The aim is to find the volume per atom that gives Ta (Pm-3m) a pressure of −13.2 GPa, within 1.0 GPa. This is worked out with a series of calculations using revPBE in the unnamed code. Runs are possible at 19.241, 20.914, 21.75, 22.587 and 23.423 Å³, and at no other settings.

The first run, at 22.587 Å³, gives −9.1 GPa.

With the current value too high, we can use a simple physical fact. A smaller volume means a higher pressure. Following this, the search moves to 23.423 Å³ and obtains −12.5 GPa. That is close enough, and the search ends.